For Ta3SnS6 (P6_3/mcm), we look for the biaxial strain in the (11-20) plane at which the in-plane stress equals -2.1 GPa within a tolerance of 0.2 GPa. The answer is found by running SevenNet-0 calculations in SevenNet 0.13.0 at several settings. Because runs are possible only at -2, -1, +1 and +2 %, any setting outside this list lies beyond what the data set can address.

The first run, at +1 %, gives 1.1 GPa. The value so far was too high, and since more stretching needs more tensile stress, the search moved to -2 %, which gave -2.0 GPa. This is within the tolerance of the target, so the search ended here after two runs.